Which share of Ga replaced by Al gives Ga3SbAs2 (Imm2) a band gap of 0.50 eV, within 0.03 eV, is the question here, and calculations with AM05 in SIESTA settle it. Runs are available at 33.3, 50, 83.3 and 100 % and at no other settings.

We begin at 50 % and obtain 0.67 eV. The first value is too high, but the way down is not yet clear. A run at 33.3 % gives 0.50 eV. The search ends at 33.3 %, where 0.50 eV meets the target after two runs.